Using VASP with PBEsol, we search for the pressure at which the density of Si11Sn (C222) equals 4.04 g/cm³ to within 0.02 g/cm³. The settings open to us are limited to 0, 3, 6 and 12 GPa, so only these can be considered.

We begin at 3 GPa, which gives 3.79 g/cm³. The result is too low. Physics helps with the next choice here: pressure raises the density. Following this, we move to 12 GPa, which gives 4.05 g/cm³. This meets the target: at 12 GPa the value is 4.05 g/cm³, against the target of 4.04 g/cm³. The search took two runs. By interpolation between the runs, the exact value 4.04 g/cm³ corresponds to about 11.65 GPa.